# Crystals of space group R3m: finding a crystal by its minimum direct gap

Which of these 13 crystals of space group R3m reaches a minimum direct gap of 2.957 eV? A miss of up to 0.080 eV is allowed. We compute the minimum direct gap of one candidate after another, using RPBE in SIESTA. Structural relaxation was done first, with PBE, not with the method used for the values here.

The known values of mean atomic mass for the candidates are as follows.

| candidate | mean atomic mass (u) |
|---|---|
| GaAlP2 | 39.7 |
| Ga2AsP | 61.3 |
| ScInCdO4 | 48.0 |
| Mg2Zn2HgTe5 | 101.8 |
| SiC | 20.0 |
| AlAuAsI | 106.4 |
| InGaZnO4 | 44.8 |
| Si9Ge | 32.5 |
| Si7Ge3 | 41.4 |
| ZrHfPb2O6 | 78.0 |
| Mg2ZnHgTe4 | 103.1 |
| Al2In2AsP3 | 56.4 |
| Zn5Se2S3 | 58.1 |

For crystals of space group R3m, earlier results link mean atomic mass and minimum direct gap. Where the mean atomic mass is higher, the minimum direct gap is mostly smaller. That steers the search. Our first choice is Zn5Se2S3. The calculation gives 1.777 eV. The value falls short. We choose Si9Ge next, since its mean atomic mass, 32.5 u, is lower. It gives 1.383 eV. Si9Ge does not follow the rule of thumb. Its result is further from the target. Other things besides the mean atomic mass matter, so we press on. A lower mean atomic mass should bring the value up. So we try SiC, at 20.0 u. The result is 3.007 eV. SiC meets the target with 3.007 eV. The search took three runs.